The question here is which share of Nb replaced by Zr brings the distance to the site's neighbours of NbAs (I4_1md) to 2.637 Å, within 0.003 Å. We answer it with PBE calculations in Quantum ESPRESSO. Results can be obtained for 0, 5.56, 10 and 25 % and nothing in between.

The search opens at 5.56 %, with a result of 2.685 Å. It is too high so far, but one run alone cannot tell us which way to move. A second run at 10 % gives 2.688 Å. That step went the wrong way, so the next run is on the other side, at 0 %. It gives 2.638 Å. This meets the target of 2.637 Å within the tolerance, so no further runs are needed. In all, the search took three runs.